# NbW2Mo (P2/m): setting the density by adjusting the biaxial strain in the (001) plane

To find the biaxial strain in the (001) plane at which NbW2Mo (P2/m) has a density of 13.7 g/cm³ (within 0.1 g/cm³), I did a series of PBE runs with SIESTA 5.4.2. We can run at -1, 0, +1 and +2 %, but not at anything in between or beyond those.

I started at 0 %, which gave 14.0 g/cm³. Because stretching a crystal usually lowers its density, a value that is too high tells you which side of the range to search. I therefore went to +2 % and got 13.7 g/cm³. This meets the target of 13.7 g/cm³. The answer is therefore +2 %, with 13.7 g/cm³, found in two runs.